This brief searches 15 crystals that contain aluminium for a formation energy of -1.20 eV/atom within 0.10 eV/atom. Candidates are calculated one by one with PBEsol in SIESTA 5.4.2. For each candidate, the mean nearest-neighbour distance from earlier calculations is as follows.

| candidate | mean nearest-neighbour distance (Å) |
|---|---|
| AlCu (NiAs type) | 2.4533 |
| CsLaAl2Ge2 (Pmm2) | 2.7929 |
| Mg2TaAlO6 (Fm-3m) | 2.0235 |
| AlGa4In3P8 (Pm) | 2.4105 |
| Al4GaAs5 (Cm) | 2.4730 |
| TiTaAl9Mo (Fmm2) | 2.6789 |
| Al3InN4 (Pm) | 1.9204 |
| AlB3Sb2P2 (Amm2) | 2.1336 |
| AlIn2N3 (P6_3mc) | 2.0297 |
| ScAlSeS2 (P2/m) | 2.4468 |
| AlSbSe2O2 (Cmmm) | 2.1379 |
| Ta2NbAlCo8 (C2/m) | 2.4586 |
| TiNbAl2 (I4/mmm) | 2.7932 |
| LaAlO3 (cubic perovskite) | 2.0470 |
| Li2TiAl (Heusler) | 2.6690 |

In crystals that contain aluminium, as earlier results show, a higher formation energy mostly accompanies a larger mean nearest-neighbour distance. The search uses this as a guide.

First comes TiTaAl9Mo. Its formation energy is -0.36 eV/atom.

That is too high. The next candidate has a smaller mean nearest-neighbour distance: ScAlSeS2 (2.4468 Å), which gives -1.24 eV/atom.

This crystal is the one sought, and the search ends.